The aim was to find which of 17 crystals of space group Pm that contain selenium had a minimum direct gap of 0.308 eV, within 0.060 eV. The minimum direct gap was calculated for one candidate at a time with GLLB-SC in GPAW. Before these calculations, all structures were relaxed with PBE+D3(BJ).

The mean atomic mass of every candidate was already known and is listed below.

| candidate | mean atomic mass (u) |
|---|---|
| BiSbTe2Se | 133.0 |
| W2Mo2TeSe7 | 103.3 |
| WMoSe2S2 | 83.6 |
| Al8Se5S3 | 44.2 |
| W3MoTe2Se6 | 114.7 |
| ZrHf3Se3S5 | 85.3 |
| Bi2Sb2Te5Se | 137.8 |
| Mo4TeSe6S | 84.8 |
| Sn2SeS3 | 68.8 |
| W2SeS3 | 90.5 |
| W4SeS7 | 86.6 |
| W3MoSe6S2 | 98.8 |
| HfSn3Se4S4 | 81.6 |
| TaVSe5 | 89.5 |
| Mo4SeS7 | 57.3 |
| W2Mo2SeS7 | 71.9 |
| WMoTe2Se2 | 115.5 |

For crystals of space group Pm that contain selenium, earlier results indicated that the minimum direct gap is mostly smaller where the mean atomic mass is higher. This was used to pick candidates. Mo4SeS7 was taken as the first candidate. Its minimum direct gap was 1.694 eV. Being too high, this pointed to a crystal with a higher mean atomic mass. The choice was BiSbTe2Se, with 133.0 u, and it gave 0.302 eV. The value was within the tolerance, so this crystal was taken as the result of the search.